**Finding the pressure that gives HgPbTeSe (R3m) the wanted lattice parameter c**

We want the pressure at which HgPbTeSe (R3m) has a lattice parameter c of 20.752 Å, give or take 0.030 Å. I used r2SCAN in VASP 6.6.1 to find it. Any run would have to use one of 0, 0.5, 1 and 1.5 GPa.

At 0 GPa, the first result is 21.291 Å. Right now the value is too high. Since pressure usually shortens the lattice parameters, I moved to 1 GPa. The value there is 20.818 Å. The last step helped, but not enough. 1.5 GPa, further along, gives 20.746 Å. That is within the tolerance, so the search stops here. For exactly 20.752 Å, interpolation between the runs gives about 1.458 GPa.